Which of 12 crystals of space group Fm-3m reaches a mean nearest-neighbour distance of 3.068 Å? A deviation of up to 0.040 Å is accepted. The candidates are calculated one after the other, using r2SCAN in the unnamed code. The mean atomic mass is available for all candidates. The table shows it.

| candidate | mean atomic mass (u) |
|---|---|
| Sc6In2O | 57.3 |
| Cu7Si | 59.1 |
| Cs2SeBr6 | 91.6 |
| HfZn3 | 93.7 |
| Na2OsBr6 | 79.5 |
| Cs2InAgI6 | 125.0 |
| Zr3Sn | 98.1 |
| Ba2SbPO6 | 52.3 |
| Zn6SnO8 | 42.6 |
| Sc6Al2O | 37.7 |
| AlIr7 | 171.6 |
| Sc6Ga2O | 47.2 |

Earlier results for crystals of space group Fm-3m show a trend. Those with a higher mean atomic mass mostly have a larger mean nearest-neighbour distance. This guides the choice of candidates.

1. The search starts with Cs2SeBr6. The calculated mean nearest-neighbour distance is 2.875 Å.
2. The result falls short. The search moves to a higher mean atomic mass. The candidate is Cs2InAgI6, at 125.0 u. The result is 3.206 Å.
3. Linear estimate: mean atomic mass of about 111.1 u. Nearest remaining candidate: Zr3Sn, at 98.1 u. Result: 3.063 Å.

This crystal is the one sought. The search ends after three runs.